## Searching among crystals that contain lead for a particular volume per atom

Which of 12 crystals that contain lead has a volume per atom of 12.395 Å³, within 0.700 Å³? I calculated the volume per atom with SevenNet-l3i5 in SevenNet, one candidate at a time.

The table gives the mean atomic mass of each candidate, which I knew beforehand:

```
candidate    structure  mean atomic mass (u)
AuPbOF          P4/nmm                109.79
HfNbPb2O6          R3m                 78.18
HfSi2PbO8         Pmmm                 47.49
TaRuPb2O6       P4/mmm                 79.24
SrZrHfPbO6          Pm                 66.05
LaSn2PbO6          R32                 67.95
GePb3Te2SeS       Pmm2                132.56
SrIr2PbO6        P-6m2                 77.53
CaSnPb2         P4/mmm                143.30
ScNbPb2O6       P4/mmm                 64.83
Zr2Pb2Se5S        Amm2                102.38
TaPb2BiO6        Fm-3m                 90.03
```

Earlier results offer a useful hint for crystals that contain lead. Those with a higher mean atomic mass mostly also have a larger volume per atom, so I chose with that in mind.

The search opens with GePb3Te2SeS, whose volume per atom turns out to be 30.279 Å³. The result is above the target, so I picked ScNbPb2O6, whose mean atomic mass is lower at 64.83 u. It gives 13.932 Å³. Since the value is too high, I chose HfSi2PbO8, with a mean atomic mass of 47.49 u, which is lower. The result is 11.005 Å³. After three runs, the search ends without a match. Going by the results so far and the rule I used to steer the search, the crystal I was after should have a mean atomic mass between 47.49 u and 64.83 u. Yet none of the candidates I had not tried falls in that range. The closest I came was HfSi2PbO8, at 11.005 Å³.